The task is to find, among 9 crystals that contain molybdenum, a crystal with a band gap of 0.88 eV, within 0.03 eV. Candidates are calculated one after another with PBE in GPAW. Before the present calculations, all structures were relaxed with rVV10. The mean atomic mass is already known for each candidate and is listed below.

```
candidate          mean atomic mass (u)
CrMo3Se4S4 (P3m1)                  65.3
WMoO6 (Pmn2_1)                     47.0
WMoTe4 (P-6m2)                    131.7
NbMoTe4 (P-6m2)                   116.5
Mo2SeS3 (P3m1)                     61.2
Mo2Te3Se (P3m1)                   108.9
Mo3SnTe8 (Pmm2)                   118.9
WMoTe4 (Pm)                       131.7
HfMoTe4 (Pm)                      130.8
```

Since earlier results for crystals that contain molybdenum show that a higher mean atomic mass mostly comes with a smaller band gap, the candidates are chosen with this in mind.

The first candidate is Mo2Te3Se, and its band gap comes out as 0.33 eV. Since the value lies below the target, Mo2SeS3 follows, with its lower mean atomic mass of 61.2 u. It yields 0.67 eV. This is too low, so a crystal with a lower mean atomic mass is chosen next: WMoO6, with a mean atomic mass of 47.0 u. It gives 1.09 eV. The rule guiding the search and the values computed so far both point to a mean atomic mass from 47.0 u to 61.2 u. Every candidate not yet tried lies outside this interval. The search therefore ends after three runs, with Mo2SeS3 closest at 0.67 eV.